Finding the biaxial strain in the (0001) plane that gives TiS2 (CdI2 type) a chosen density

Here we search for the biaxial strain in the (0001) plane that brings the density of TiS2 (CdI2 type) to 3.782 g/cm³, to within 0.020 g/cm³. Each trial is a calculation with LDA in SIESTA 5.4.2. Only -3, -1.5, 0, +1.5 and +3 % are available as settings for the runs, and any answer must be chosen from among them.

To get started, we calculate at 0 % and obtain 3.598 g/cm³.

Because the current value is too low, we need to push it the other way. Here a basic physical fact helps: stretching a crystal usually lowers its density. Following it, we choose -1.5 % and obtain 3.682 g/cm³.

A linear estimate from the last two runs points to roughly -3.3 %. The nearest setting we can use is -3 %, which gives 3.771 g/cm³.

The result lies within the tolerance, which means the search is finished. Reaching 3.782 g/cm³ took three runs.